The search covers 13 crystals of space group P3m1 that contain platinum. The goal is an elastic constant C11 within 8.00 GPa of 246.25 GPa, computed with PET-OMat-S in UPET 0.3.1 for one candidate after another.

Each candidate's formation energy is already available from earlier calculations, as shown here.

```
candidate	formation energy (eV/atom)
AlCoPt	-0.33
FeNiPt2	-0.07
Al2GaPt2	-0.86
Co5Ni2Pt3	0.05
FeCo3Pt2	0.02
MnCoPt2	-0.04
AlPtIr	-0.56
Mn3Co2PtSb3	-0.19
Pd3Pt2Ge2Sn3	-0.21
Fe2Co7Pt	0.05
NiPt2Rh	0.03
Ni2CuPt	0.02
Al4Pt2Ru2Mo	-0.29
```

The choice follows a trend from earlier results for crystals of space group P3m1 that contain platinum: where the formation energy is higher, the elastic constant C11 is mostly higher as well.

The first candidate is FeCo3Pt2, with an elastic constant C11 of 346.90 GPa. The result lies above the target. A crystal with a lower formation energy comes next, Al4Pt2Ru2Mo (−0.29 eV/atom), and gives 153.00 GPa. The last two results, joined by a straight line, point to a formation energy of roughly −0.14 eV/atom. Among those left, Mn3Co2PtSb3 is closest at −0.19 eV/atom, and its result is 166.83 GPa. To raise the value, the next choice has a higher formation energy: MnCoPt2, with −0.04 eV/atom, giving 250.49 GPa. This crystal is the match, and the search concludes.